### Screening of crystals of two elements for a target maximum zone-centre phonon frequency without LO shift

Which of 9 crystals of two elements has a maximum zone-centre phonon frequency without LO shift of 251.0 cm⁻¹ within 20.0 cm⁻¹? Candidates are calculated one after the other with HSE06 in the unnamed code.

For all candidates the mean atomic mass is available in advance:

| candidate | structure | mean atomic mass (u) |
|---|---|---|
| ZrO2 | P4_2/mnm | 41.1 |
| ZrGe2 | Cmcm | 78.8 |
| VAu3 | Cu3Au type | 160.5 |
| WO3 | ReO3 type | 58.0 |
| Ta2Mo3 | I4/mmm | 129.9 |
| BP | wurtzite | 20.9 |
| AgRu | CsCl type | 104.5 |
| Al5Ni | C2/m | 32.3 |
| GeO2 | Pbcn | 34.9 |

In earlier results for crystals of two elements, mean atomic mass and maximum zone-centre phonon frequency without LO shift mostly change in opposite directions. Candidates are chosen accordingly.

1. For AgRu, the first candidate, the calculated maximum zone-centre phonon frequency without LO shift is 225.8 cm⁻¹.
2. The result falls short of the target. The next candidate has a lower mean atomic mass: ZrGe2 (78.8 u), which gives 259.4 cm⁻¹.

With this result the target of 251.0 cm⁻¹ is met. This is the crystal sought.